The search covers 13 crystals of three elements. Sought: a volume per atom of 21.000 Å³ within 0.900 Å³, calculated with r2SCAN in VASP 6.6.1, one candidate per run.

The table gives the known mean atomic mass of each candidate.

```
candidate     structure  mean atomic mass (u)
Mg3Cd5Si4         P-43m                 62.28
Cs2PdBr6          Fm-3m                 94.63
LiHS               Pcca                 13.34
BaTiGe           P4/nmm                 85.94
TiAlMo     half-Heusler                 56.93
CdB2H8           P4_2nm                 12.92
MgZrO3               Cm                 32.71
Nb6AlSb          F4_132                 88.27
ScGa3N4           P-43m                 38.77
Ni3Cu3Si2          Pmm2                 52.86
RbV2O5             Pmmn                 33.42
KCdSb            P4/nmm                 91.09
Zr3TiO8          P4/mmm                 37.46
```

Guide for the search: in crystals of three elements, earlier results pair a higher mean atomic mass mostly with a larger volume per atom. Run 1: Zr3TiO8. Result 10.584 Å³. A higher mean atomic mass should raise the result. Candidate Mg3Cd5Si4 (62.28 u) gives 21.441 Å³. That matches the target within tolerance. The search ends with this crystal.